## MgTe (wurtzite): finding the right biaxial strain in the plane normal to [001] for a target shortest interatomic distance

What biaxial strain in the plane normal to [001] puts the shortest interatomic distance of MgTe (wurtzite) at 2.764 Å? Within 0.001 Å is good enough. We try settings one by one with LDA in the unnamed plane-wave code. The choices are 0, +0.6, +1.2, +1.8 and +3 %. Those are the only settings we can run.

At 0 %, the result is 2.757 Å. That's our starting point. Our value is too low. Because stretching a crystal usually moves its atoms apart, the next step is +0.6 %. It gives 2.764 Å. That is inside the tolerance. We end the search after two runs.